### The share of Cl replaced by H at which KNaCl2 (P4/mmm) attains a given band gap

At what share of Cl replaced by H does the band gap of KNaCl2 (P4/mmm) come to 2.54 eV, within 0.07 eV? This is settled by calculations with PBEsol in VASP. Calculations are available only at 0, 25, 50, 75 and 100 %.

A first calculation at 25 % gives 3.83 eV. With the value too high and only one run so far, a second run at 50 % is needed. It yields 3.58 eV.

Continuing in the same direction, the run at 75 % gives 2.50 eV. This is close enough to the target, and three runs suffice. By interpolation between the runs, the setting for exactly 2.54 eV is about 74.1 %.